Target: a formation energy of -0.425 eV/atom, within 0.100 eV/atom, among 10 crystals of space group Imm2. Each candidate is calculated in turn with r2SCAN+rVV10 in the unnamed code. Earlier calculations give the following values of volume per atom for the candidates.

```
candidate	volume per atom (Å³)
MgZnAl2Ga2O8	9.820
Mo2Si3C5	11.420
HfNb3O8	11.958
SiSn	28.349
CaHf2PbO6	13.275
ZrNb2CN2	11.352
Al3As2P	21.927
In3SbAsP	29.250
YSc2In2N5	12.476
Hg5TeSe3S	29.392
```

Among crystals of space group Imm2, a larger volume per atom has mostly gone with a higher formation energy in earlier results. The choice is guided by this. The search starts with MgZnAl2Ga2O8, for which a formation energy of -2.682 eV/atom is obtained. Below target, so the next candidate has a larger volume per atom: Al3As2P at 21.927 Å³, giving -0.647 eV/atom. The value lies below the target. A larger volume per atom is therefore sought, and SiSn, at 28.349 Å³, gives 0.218 eV/atom. Result of the search: no match. The volume per atom of the wanted crystal is bounded by the results so far and by the search rule to the range from 21.927 Å³ to 28.349 Å³. The untried candidates include no crystal in this range. The closest value, -0.647 eV/atom, was obtained for Al3As2P.